The question addressed was at which biaxial strain in the (001) plane the mean nearest-neighbour distance of CaPd2As2 (I4/mmm) attains 2.658 Å, within 0.001 Å. It was answered by PET-OMat-S calculations performed with UPET. No runs can be carried out except at -4.5, -3, -1.5 and 0 %.

Initially, 0 % was used, and 2.677 Å was obtained.

A value that is too high has been obtained up to this point. Since stretching a crystal usually moves its atoms apart, the setting −3 % is selected next, and the result is 2.658 Å. The tolerance is met, and the search is concluded with two runs in total.